**Which of the crystals of space group I-4m2 reaches the wanted minimum direct gap**

The goal is to find, among 10 crystals of space group I-4m2, one with a minimum direct gap of 2.896 eV ± 0.090 eV. Each candidate is calculated with PBE in ABINIT. The crystal structures were relaxed beforehand with PBEsol. The table below lists the known mean atomic mass for every candidate.

\begin{tabular}{lr}
\hline
candidate & mean atomic mass (u) \\
\hline
Si9Sn & 37 \\
AlGa2As3 & 65 \\
Be5SeS4 & 25 \\
Al3As2P & 44 \\
Zn2HgTe3 & 119 \\
AlGa2P3 & 43 \\
AlGa2Sb3 & 89 \\
GaIn2P3 & 65 \\
GaIn2AsP2 & 73 \\
ZrTiO4 & 34 \\
\hline
\end{tabular}

Among crystals of space group I-4m2, a higher mean atomic mass has mostly gone with a smaller minimum direct gap in earlier results. The search uses this to pick candidates.

For Si9Sn, the first candidate, the calculated minimum direct gap is 0.279 eV. The value falls short. Be5SeS4, with a lower mean atomic mass of 25 u, is tried next and gives 2.958 eV. This crystal matches the target of 2.896 eV, and the search ends after two runs.